To find a crystal among 13 crystals with the rock-salt structure whose mean nearest-neighbour distance equals 2.5137 Å within 0.0400 Å, we calculated the mean nearest-neighbour distance candidate by candidate using PBE in VASP.

For all candidates, the mean atomic mass is available in advance and is summarized below.

```
candidate  mean atomic mass (u)
LuS                       103.5
BN                         12.4
SnSe                       98.8
ScSe                       62.0
YO                         52.5
LiF                        13.0
TbN                        86.5
NbP                        61.9
BAs                        42.9
CaSi                       34.1
BP                         20.9
NdSe                      111.6
LiBr                       43.4
```

For crystals with the rock-salt structure, a higher mean atomic mass has mostly been found alongside a larger mean nearest-neighbour distance in earlier results, which informed the order in which candidates were examined.

The initial calculation, for BP, gives 2.1587 Å.

The value falls short of the target, and we therefore selected YO, whose mean atomic mass of 52.5 u is higher. Its calculation gives 2.4106 Å.

A straight line through the last two results puts the target at a mean atomic mass of about 65.4 u. Of the candidates left, ScSe comes nearest, with 62.0 u. It gives 2.7406 Å.

A straight line through the last two results puts the target at a mean atomic mass of about 55.5 u. Of those left, NbP comes nearest (61.9 u), and it gives 2.5347 Å.

Its value matches the target of 2.5137 Å within the tolerance, so this is the crystal that was sought.